Among 11 crystals that contain titanium, we search for a maximum zone-centre phonon frequency without LO shift of 356.85 cm⁻¹, with a tolerance of 20.00 cm⁻¹. The maximum zone-centre phonon frequency without LO shift is calculated for one candidate after another, with PET-OMat-S in UPET 0.3.1. For each candidate, the volume per atom is already known from earlier calculations. The table shows these values.

```
candidate          volume per atom (Å³)
La2ScTiO6 (Pm)                     15.9
Ti2Al6Mo (C222)                    16.3
TiSi2 (fluorite)                   17.4
TiTa2Al9 (Fmmm)                    15.9
Ti6CN5 (C2/m)                       9.7
SrTiZnNi2 (Amm2)                   18.8
SrTiGa4 (P6/mmm)                   21.0
TiMo (Cmmm)                        15.9
TiNi2RuSi8 (Cmmm)                  14.5
Ti2RuC2N (P-3m1)                    9.9
Ti3Ga2Pt3B (Amm2)                  14.7
```

I used a trend from earlier results for crystals that contain titanium. In these, a larger volume per atom mostly comes with a lower maximum zone-centre phonon frequency without LO shift.

First we calculate Ti3Ga2Pt3B. It gives 458.95 cm⁻¹. That value is too high. We move to a larger volume per atom and take Ti2Al6Mo, whose volume per atom is 16.3 Å³. The result is 344.45 cm⁻¹. This is within the tolerance. So this crystal is the one, found after two runs.